The aim is to find, among 10 crystals that contain titanium, a crystal whose formation energy equals -0.986 eV/atom to within 0.100 eV/atom. Candidates are evaluated successively by PBEsol calculations with GPAW. The following table gives the mean nearest-neighbour distance of the candidates, taken from previous calculations.

```json
[
  {"candidate": "ZrHf2TiO8", "structure": "C222", "mean nearest-neighbour distance (Å)": 2.0074},
  {"candidate": "Hf2TiVMo8", "structure": "P-4m2", "mean nearest-neighbour distance (Å)": 2.7562},
  {"candidate": "MgTiIn2S6", "structure": "R3", "mean nearest-neighbour distance (Å)": 2.4555},
  {"candidate": "Ti2CuRu", "structure": "P4mm", "mean nearest-neighbour distance (Å)": 2.5641},
  {"candidate": "TiCoSi", "structure": "P-62m", "mean nearest-neighbour distance (Å)": 2.3933},
  {"candidate": "TiVO3", "structure": "R3c", "mean nearest-neighbour distance (Å)": 1.9668},
  {"candidate": "TiSnO4", "structure": "C2", "mean nearest-neighbour distance (Å)": 1.8599},
  {"candidate": "TiSiGe2N4O2", "structure": "P1", "mean nearest-neighbour distance (Å)": 1.7493},
  {"candidate": "Ba4ZrTi2SnO12", "structure": "Pmm2", "mean nearest-neighbour distance (Å)": 2.1248},
  {"candidate": "HfTiSi4", "structure": "F222", "mean nearest-neighbour distance (Å)": 2.5792}
]
```

Among crystals that contain titanium, previous calculations indicate that a larger mean nearest-neighbour distance generally accompanies a higher formation energy, and the selection is made accordingly.

The initial candidate, Hf2TiVMo8, returns a formation energy of 0.010 eV/atom.

This result is too high, so a crystal with a smaller mean nearest-neighbour distance is chosen next: MgTiIn2S6, with a mean nearest-neighbour distance of 2.4555 Å. It gives -0.947 eV/atom.

Accordingly, this is the crystal in question, and the search ends here.